## BaSrTi2O6 (R3m): setting the refractive index by adjusting the biaxial strain in the (0001) plane

The aim was a refractive index of 2.506 for BaSrTi2O6 (R3m), within 0.004, by adjusting the biaxial strain in the (0001) plane. All runs were PBEsol calculations in VASP. The calculations can only be run at -2, -1, 0, +1 and +2 %.

I started at 0 %, which gave 2.489. Too low, then, though from one point there's no telling which way to go. I therefore did a second run at −2 %, which came out at 2.526.

Going by a straight line through the two most recent runs, the target should lie near −0.9 %. I used the nearest available setting, −1 %, which gave 2.506. That falls within the tolerance, so no further runs were needed.